To find the pressure at which the volume per atom of GaCuSe2 (I-42d) comes to 21.128 Å³ (within 0.070 Å³), I did a series of WC calculations with GPAW. Runs are possible at 0, 2, 4 and 6 GPa and at no setting in between.

First I tried 0 GPa and got 21.729 Å³. With the current value too high, and given that pressure lowers the volume per atom, the sensible next step was 4 GPa. It produced 20.684 Å³.

A straight line through the last two runs reaches the target at about 2.3 GPa. The nearest setting available is 2 GPa, which gave 21.170 Å³. Since that falls inside the tolerance, no further runs were needed. In total it took three runs.